On finding a specified maximum zone-centre phonon frequency without LO shift among crystals of two elements

Among 13 crystals of two elements, we seek a crystal whose maximum zone-centre phonon frequency without LO shift equals 187 cm⁻¹ to within 10 cm⁻¹. Candidates are calculated one after the other with PBE+D3(BJ), using the unnamed plane-wave code.

From earlier calculations, the mean nearest-neighbour distance of the candidates is as follows.

| candidate | structure | mean nearest-neighbour distance (Å) |
|---|---|---|
| TaF5 | I4/m | 1.91 |
| PdBi2 | I4/mmm | 2.97 |
| HfS2 | CdI2 type | 2.54 |
| PtPb2 | P-3m1 | 2.80 |
| CrF2 | P2_1/c | 1.98 |
| NbTe2 | P6_3/mmc | 2.79 |
| RhRu3 | Cu3Au type | 2.67 |
| WS2 | P6_3/mmc | 2.41 |
| Sb2S3 | R-3m | 2.71 |
| GaSe | P6_3mc | 2.46 |
| HfTe2 | CdI2 type | 2.87 |
| AuBr | P4_2/ncm | 2.49 |
| MoSe2 | P6_3/mmc | 2.53 |

In earlier results for crystals of two elements, the mean nearest-neighbour distance and the maximum zone-centre phonon frequency without LO shift mostly move in opposite directions, a larger mean nearest-neighbour distance corresponding to a lower maximum zone-centre phonon frequency without LO shift. This trend directs the search.

For NbTe2, the first candidate, the calculation gives 265 cm⁻¹. The value lies above the target. Choosing a larger mean nearest-neighbour distance, the next candidate is PdBi2 at 2.97 Å, giving 108 cm⁻¹. By a linear estimate, the target corresponds to a mean nearest-neighbour distance of about 2.88 Å. The candidate nearest to this, HfTe2 at 2.87 Å, yields 185 cm⁻¹. This is the crystal that was looked for, and the search stops here.